Among 13 crystals that contain rubidium, one with a transverse speed of sound of 1.238 km/s, within 0.060 km/s, is sought. Calculations with PBE in VASP 6.6.1 are run one candidate at a time. The table below shows the mean nearest-neighbour distance for each candidate. The values come from earlier calculations.

```
candidate,structure,mean nearest-neighbour distance (Å)
RbKAu2,Heusler,3.5619
RbMnF3,cubic perovskite,2.3282
Rb2K2Se3S3,Cm,2.6869
CsRbSnBr6,F-43m,2.9393
RbKGeF6,P3m1,2.0897
Rb2SnF6,P-3m1,2.2322
RbLiSO4,P6_3,1.7756
RbF,P6_3/mmc,2.7750
Rb3BrCl2,P-3m1,3.4743
Cs2Rb2PCl,R-3m,3.4747
Rb2HfCl6,Fm-3m,2.7323
CsRbCd2F6,Fm-3m,2.4542
CsRbNa2H4O4,Cm,1.5064
```

Earlier results for crystals that contain rubidium show a trend. Those with a larger mean nearest-neighbour distance mostly have a lower transverse speed of sound. We use this to guide the choice.

RbKAu2 is the first candidate. It gives 1.080 km/s.

The result is below the target. The next choice is Rb3BrCl2, with a smaller mean nearest-neighbour distance of 3.4743 Å. It gives 1.480 km/s.

The result is above the target. The next choice is Cs2Rb2PCl, with a larger mean nearest-neighbour distance of 3.4747 Å. It gives 1.226 km/s.

The result for Cs2Rb2PCl is 1.226 km/s, which meets the target of 1.238 km/s. The search needed three runs.